## Finding the biaxial strain in the (0001) plane that gives Mg3Hg2SeS4 (R3m) the wanted strain normal to the plane

The aim is to locate the biaxial strain in the (0001) plane for which Mg3Hg2SeS4 (R3m) has a strain normal to the plane of 1.713 %, accurate to 0.200 %, and SevenNet 0.13.0 calculations at the SevenNet-0 level serve this purpose. Because runs can be performed only at -2, -1, +1 and +2 %, the discussion that follows is confined to these settings.

The first run, at +1 %, gives -0.909 %.

The result so far was too low, and since a crystal that is stretched in a plane usually gets thinner across it, the next run used -1 %, which gave 0.871 %.

On a linear estimate the target lies at about -1.9 %, and at -2 %, the nearest setting available, one obtains 1.707 %.

The result is therefore close enough to the target, and the search concluded after three runs.

The runs described above are collected in the following table in the order in which they were carried out.

```
strain (%)  normal strain (%)
1                      -0.909
-1                      0.871
-2                      1.707
```